**Crystals that contain germanium: search by band gap**

The task is to find, among 10 crystals that contain germanium, one with a band gap within 0.060 eV of 1.830 eV. Each candidate requires a separate HSE06@PBE calculation in GPAW. Crystal structures were relaxed beforehand with PBE. The mean atomic mass of each candidate, known beforehand, is given in the table.

\begin{tabular}{lr}
\hline
candidate & mean atomic mass (u) \\
\hline
GeSn3O8 (R-3) & 46 \\
Ge2SnN4 (Cc) & 46 \\
MgGeO2 (P2\_1/m) & 32 \\
SiGe2SnO8 (Immm) & 35 \\
SiGe2Sn3N8 (Pm) & 46 \\
MgZnGe2O6 (C2/c) & 33 \\
GeSnSb4S8 (P1) & 67 \\
MgGeSn2N4 (C2) & 49 \\
ZrSi4GeN8 (R3m) & 28 \\
ZnGeO3 (R32) & 37 \\
\hline
\end{tabular}

Rule from earlier results, limited to crystals that contain germanium: a higher mean atomic mass mostly goes with a smaller band gap. This rule guides the choice.

1. The first run, on MgZnGe2O6, yields 4.149 eV.
2. The value is above the target, which calls for a higher mean atomic mass. GeSnSb4S8, at 67 u, gives 1.816 eV.

This is the crystal sought. The search is complete after two runs.